Which of 13 crystals of space group R-3m has a basal-plane lattice thermal conductivity at 300 K of 2.9 W/(m K), within 0.5 W/(m K)? The basal-plane lattice thermal conductivity at 300 K is calculated for one candidate at a time with PET-OMAD-S in UPET 0.3.1.

Each candidate's mean atomic mass is available beforehand and is shown below.

| candidate | mean atomic mass (u) |
|---|---|
| RbLuS2 | 81.1 |
| Sc3InN4 | 38.2 |
| K4ZnP2 | 40.5 |
| CsYSe2 | 94.9 |
| Sc3AlN4 | 27.2 |
| Sc3GaN4 | 32.6 |
| SrCN2 | 31.9 |
| RbLuTe2 | 128.9 |
| Ba2PCl | 85.3 |
| KBiTe2 | 125.8 |
| Mg3ZnSi2O8 | 23.0 |
| InAgO2 | 63.7 |
| RbScO2 | 40.6 |

Among crystals of space group R-3m, a higher mean atomic mass has mostly gone together with a lower basal-plane lattice thermal conductivity at 300 K in earlier results, and the choice of candidates is guided by this.

The first candidate is KBiTe2, with a basal-plane lattice thermal conductivity at 300 K of 1.5 W/(m K). The value falls short of the target, so we turn to a lower mean atomic mass and calculate CsYSe2 (94.9 u), which yields 2.9 W/(m K). No further crystals need to be examined, since this one meets the target within the tolerance.